Suppose we need the volume per atom of PtGe (Pnma) to be 15.921 Å³, within 0.020 Å³. We find the share of Pt replaced by Pd that achieves this by calculating with LDA in VASP 6.6.1 at one setting after another. Keep in mind that the search is limited to the settings 0, 25, 50, 75 and 100 %, because runs can only be carried out at these.

We begin at 0 % and obtain 16.015 Å³.

With the starting setting at one extreme and its result too high, the remaining options all lay in one direction. Following that direction, 50 % was run next and gave 15.802 Å³.

From a linear estimate based on the last two runs, about 22 % should reach the target. The closest setting available is 25 %, giving 15.912 Å³.

This meets the target within the tolerance, and the search stops here. All together, three runs were made.